Here the pressure serves as the setting to be tuned. The goal is a lattice parameter a of 4.1252 Å for Ba2ZrTaO6 (P4/mmm), within 0.0040 Å, as calculated with CHGNet 0.3.0 in the chgnet package. The search is restricted to 0, 2.5, 5 and 7.5 GPa, since runs are possible at these settings alone.

A first calculation is made at 0 GPa. It yields 4.2031 Å. The last result was too high. The correction follows from the fact that pressure usually shortens the lattice parameters. The next run was made at 2.5 GPa. This gave 4.1752 Å. Following a straight line through the two latest results, the target should lie near 7.0 GPa. The run is made at 7.5 GPa and yields 4.1255 Å. With this result, the target of 4.1252 Å is met within the tolerance. The search is complete.

For reference, the following table gathers the runs in their original order.

| pressure (GPa) | a (Å) |
|---|---|
| 0 | 4.2031 |
| 2.5 | 4.1752 |
| 7.5 | 4.1255 |